Selection by maximum zone-centre phonon frequency without LO shift within a set of crystals that contain yttrium

We sought to identify which of 12 crystals that contain yttrium has a maximum zone-centre phonon frequency without LO shift of 290 cm⁻¹, to within 30 cm⁻¹, by calculating the maximum zone-centre phonon frequency without LO shift of one candidate at a time with MACE-MPA-0 in MACE.

The table below gives the volume per atom of every candidate as known from previous calculations.

```
candidate   structure  volume per atom (Å³)
YN           P6_3/mmc                17.359
YTiO3            R-3c                11.771
Y2ScAlN4          R3m                12.377
NaYBiI         P4/mmm                32.924
Y3Zn2Ag        P4/mmm                23.382
YFeO3            R-3c                11.823
La2YAlO6       P4/mmm                13.646
YIn4N5           C2/m                13.398
YTaO4            Pbcn                13.086
Y2MnCrO6        P-6m2                12.975
YTiSi          P4/nmm                20.297
La2Y2Al2O9       P3m1                13.215
```

The selection relied on a trend seen in earlier results for crystals that contain yttrium, in which a larger volume per atom usually accompanies a lower maximum zone-centre phonon frequency without LO shift. The first candidate, Y2ScAlN4, gave a maximum zone-centre phonon frequency without LO shift of 619 cm⁻¹. Since the value was too high, YTiSi was calculated next, its volume per atom of 20.297 Å³ being larger. The result was 277 cm⁻¹. As the value lies within the tolerance, this is the crystal sought, found after two runs.